Goal: find the share of Sc replaced by Zr at which ScRuP (P-62m) has a density of states near the Fermi level of 0.42 states/eV per atom, give or take 0.01 states/eV per atom. Method: rSCAN in Quantum ESPRESSO. The geometries used here were relaxed with PBE first. Calculations were possible at 0, 33.3, 66.7 and 100 %, and at no other settings.

Run 1 at 0 % comes out at 0.33 states/eV per atom. First run: an extreme setting, and the value is too low. There is nothing further out in that direction, so the search moves the other way. 66.7 % gives 0.48 states/eV per atom. The last two runs, joined by a straight line, hit the target at roughly 40 %. 33.3 % is the nearest setting I can use, and it gives 0.42 states/eV per atom. This one is inside the tolerance, and the search ends with three runs.